## Selection of a crystal with a specified minimum direct gap from crystals of space group P3m1

The aim was to identify, among 11 crystals of space group P3m1, a crystal whose minimum direct gap equals 0.28 eV to within 0.04 eV. Calculations at the r2SCAN+D3(BJ) level were run with GPAW 26.7.0 for one candidate at a time. Prior to these calculations, the structures were relaxed with PBEsol.

The following table lists the candidates together with their known mean atomic mass.

```
candidate   mean atomic mass (u)
Cu4BrCl3                    55.1
Al3AsP2                     36.3
ZnCdSeS                     72.2
AlGaInSb3                   96.1
Cd2HgSeS2                   94.8
AlGaInP3                    50.7
BaAlSiH                     48.4
AlGaInN3                    42.3
AlGaInAs3                   72.7
Be3Cd3Se5S                  65.9
GaInP2                      61.6
```

Among crystals of space group P3m1, a higher mean atomic mass has mostly been found together with a smaller minimum direct gap in earlier results. The choice of the next candidate is guided by this.

The first candidate was ZnCdSeS, for which a minimum direct gap of 1.16 eV was obtained.

Since the last result was too high, a candidate with a higher mean atomic mass was taken. For AlGaInSb3 (96.1 u), 0.26 eV was obtained.

This crystal is therefore the one that was sought, and the search is ended.